### Search for the biaxial strain in the (0001) plane that gives VSnS4 (P3m1) a target volume per atom

The question is at which biaxial strain in the (0001) plane the volume per atom of VSnS4 (P3m1) reaches 19.55 Å³, within 0.04 Å³. Calculations with PBE+D3(BJ) in VASP 6.6.1 answer it. Calculations can be performed at -2.25, -1.5, -0.75 and 0 % and at no other setting.

A first run at 0 % gives 19.84 Å³. Status: the value is too high. Known relation: stretching a crystal usually gives it more volume. Next setting: -0.75 %. Result: 19.64 Å³. The target is still ahead in the same direction. The run at -2.25 % gives 19.22 Å³. The target lies between the results at -2.25 % and -0.75 %. The next run is at -1.5 %, between the two. It gives 19.43 Å³. Between -1.5 % and -0.75 % there is no further setting. Their results enclose the target of 19.55 Å³. Each result is outside the tolerance. The nearest is -0.75 %. It gives 19.64 Å³. The target would be reached at about -1.07 % on a straight line.